The question addressed is which of 10 crystals of three elements has a formation energy of 0.15 eV/atom, within 0.03 eV/atom. The formation energy is calculated one candidate at a time with r2SCAN in the unnamed code.

Each candidate is listed below with its mean atomic mass, which was known beforehand.

```
candidate         mean atomic mass (u)
MgZn5S6 (Cm)                        45
TiTaSi4 (F222)                      57
Sc2GaCu (P4/mmm)                    56
RbKBa6 (P-6m2)                     119
ZrTi3Si4 (Pmmm)                     43
ZnPbSe2 (I4/mcm)                   108
AlAgSe2 (I-42d)                     73
TaW2Si6 (C2/m)                      80
Al2BiAs (P3m1)                      84
W2MoSe9 (Cmmm)                      98
```

The selection is guided by a trend seen in earlier results for crystals of three elements: where the mean atomic mass is higher, the formation energy is mostly higher as well. A first calculation was made for MgZn5S6, giving -1.10 eV/atom. To bring the result up, a candidate with a higher mean atomic mass is needed. The next calculation is for RbKBa6, with a mean atomic mass of 119 u, and gives 0.13 eV/atom. With this result, the crystal sought is identified, and the search is stopped.